What strain along [001] under uniaxial stress puts the mean nearest-neighbour distance of InAg7AuSn (Pm) at 2.8900 Å? Within 0.0005 Å is good enough. We try settings one by one with r2SCAN in VASP. Runs are possible at -0.8, 0, +0.8 and +1.6 %. That's the full list.

We start at 0 %. That gives 2.8814 Å.

Right now we are too low. Here is the physics: stretching a crystal usually moves its atoms apart. That points to +0.8 %. The result is 2.8884 Å.

We're closer, but not there yet. Keep going, to +1.6 %. That gives 2.8909 Å.

+0.8 % and +1.6 % are neighbours. The target of 2.8900 Å lies between their results. Neither result is within the tolerance, though. The closest is +1.6 %, with 2.8909 Å. A straight line between the two reaches 2.8900 Å at about +1.31 %.

To sum up, here are all the runs in the order we made them.

<table>
<tr><th>strain (%)</th><th>mean nearest-neighbour distance (Å)</th></tr>
<tr><td>0</td><td>2.8814</td></tr>
<tr><td>0.8</td><td>2.8884</td></tr>
<tr><td>1.6</td><td>2.8909</td></tr>
</table>